## Finding the strain along [0001] under uniaxial stress at which NaN3 (R-3m) reaches a target volume per atom

The volume per atom of NaN3 (R-3m) is to reach 14.598 Å³, within 0.005 Å³, by a suitable choice of strain along [0001] under uniaxial stress. Calculations with PBEsol in Quantum ESPRESSO find it. The search is restricted to 0, +1, +2 and +3 %, since no other settings can be run.

A first run at 0 % yields 14.544 Å³. With the value too low and given that stretching a crystal usually gives it more volume, the search moves to +1 %. Result: 14.566 Å³. Drawing a straight line through the last two points puts the target near +2.5 %. We run the nearest setting, +2 %, and get 14.599 Å³. The result meets the target 14.598 Å³ within the tolerance, so no further run is needed.